### A crystal of the required cohesive energy among crystals of two elements

We searched among 12 crystals of two elements for one with a cohesive energy of 7.30 eV/atom, within 0.10 eV/atom, calculating the cohesive energy of one candidate at a time with PBEsol in the unnamed plane-wave code.

The table below lists the volume per atom of each candidate, taken from earlier calculations.

```json
[
  {"candidate": "AlCl3 (C2/m)", "volume per atom (Å³)": 24.2},
  {"candidate": "TiS2 (Fd-3m)", "volume per atom (Å³)": 18.6},
  {"candidate": "SiS2 (Ibam)", "volume per atom (Å³)": 26.1},
  {"candidate": "BaF2 (P6_3/mmc)", "volume per atom (Å³)": 16.4},
  {"candidate": "AlIr (CsCl type)", "volume per atom (Å³)": 13.4},
  {"candidate": "ScAu (CsCl type)", "volume per atom (Å³)": 18.9},
  {"candidate": "SnSe (Cmcm)", "volume per atom (Å³)": 25.5},
  {"candidate": "NiO2 (R-3m)", "volume per atom (Å³)": 11.0},
  {"candidate": "TaP (I4_1md)", "volume per atom (Å³)": 15.4},
  {"candidate": "Ta2H (C222)", "volume per atom (Å³)": 12.7},
  {"candidate": "ZrRu (CsCl type)", "volume per atom (Å³)": 16.9},
  {"candidate": "TiO2 (P2_1/c)", "volume per atom (Å³)": 9.5}
]
```

For crystals of two elements, earlier results indicated that a larger volume per atom mostly went with a lower cohesive energy. We used this to choose among the candidates.

1. A first run was made for Ta2H, giving 6.94 eV/atom.
2. Since the value was below the target, the search moved to a smaller volume per atom with NiO2, at 11.0 Å³, which gave 4.85 eV/atom.
3. The calculation for NiO2 moved the result away from the target. The rule of thumb had not held here, so volume per atom could not be the whole story, and we went on. Since the value was below the target, the search moved to a smaller volume per atom with TiO2, at 9.5 Å³, which gave 7.32 eV/atom.

This crystal fell within the tolerance, so the search was complete after three runs.